At which pressure does the mean nearest-neighbour distance of Ca (fcc) reach 3.68 Å, within 0.01 Å? I answer this with LDA calculations in CP2K. The settings I can compute are limited to 0, 1.5, 3 and 6 GPa.

At 0 GPa, the result is 3.84 Å. My current result is too high, and pressure usually brings the atoms closer together. I therefore chose 3 GPa and obtained 3.67 Å. That is within the tolerance, so the search ends here. By interpolation, the setting for exactly 3.68 Å is about 2.82 GPa.